Which of 12 crystals of space group I-42m that contain sulfur has a band gap of 1.63 eV, within 0.07 eV? I calculate the band gap with PBEsol in VASP 6.6.1, one candidate at a time. The mean atomic mass of all candidates is known beforehand. It is given in the following table.

<table>
<tr><th>candidate</th><th>mean atomic mass (u)</th></tr>
<tr><td>ZrHf3S8</td><td>73.6</td></tr>
<tr><td>Li2ZnSnS4</td><td>40.8</td></tr>
<tr><td>Na2CdSiS4</td><td>39.3</td></tr>
<tr><td>Hf3NbS8</td><td>73.7</td></tr>
<tr><td>Cu2HgSiS4</td><td>60.5</td></tr>
<tr><td>LiAg2PS4</td><td>47.7</td></tr>
<tr><td>SrCdPb2S6</td><td>80.7</td></tr>
<tr><td>BaAg2GeS4</td><td>69.2</td></tr>
<tr><td>Hg4Te3S</td><td>152.2</td></tr>
<tr><td>TiAu4S4</td><td>107.1</td></tr>
<tr><td>Mg2ScCuS4</td><td>35.7</td></tr>
<tr><td>Mg2GaCuS4</td><td>38.8</td></tr>
</table>

For crystals of space group I-42m that contain sulfur, earlier results link a higher mean atomic mass to a lower value of band gap in most cases. I pick candidates with this in mind.

My first run is for Li2ZnSnS4, and the result is 1.77 eV. That is too high, so I take a crystal with a higher mean atomic mass next: LiAg2PS4, whose mean atomic mass is 47.7 u. It gives 1.64 eV. This is the crystal I was looking for, so the search ends here.